**Identifying, among crystals of space group R3m, a crystal with the required bulk modulus**

There are 12 crystals of space group R3m to choose from, and the aim is a bulk modulus of 130.4 GPa, within 6.0 GPa. Each candidate's bulk modulus is computed separately at the PBEsol level in the unnamed plane-wave code.

Previous calculations provide the volume per atom for all of the candidates. These values are given below.

\begin{tabular}{lr}
\hline
candidate & volume per atom (Å³) \\
\hline
Al4GaN5 & 10.66 \\
Ga2In3As3P2 & 24.86 \\
MgCd4Te3Se2 & 31.43 \\
Zn5Hg2Te6S & 28.41 \\
Mg2ZnCd2Te5 & 32.56 \\
Al7As6P & 22.49 \\
ZrVC & 13.52 \\
Ga3In2N5 & 12.98 \\
Zr2CoAuSn2 & 20.27 \\
In8As4P3N & 25.29 \\
AlInSbN & 21.31 \\
TaGeC2 & 13.07 \\
\hline
\end{tabular}

Earlier results for crystals of space group R3m show that those with a larger volume per atom mostly have a lower bulk modulus, and this guides the choice of candidate. We begin with Al4GaN5, which gives 198.4 GPa. Being too high, the result points towards a larger volume per atom. The choice falls on Zr2CoAuSn2 (20.27 Å³), which gives 132.2 GPa. The target of 130.4 GPa is matched to within the tolerance, and the search among the crystals stops here.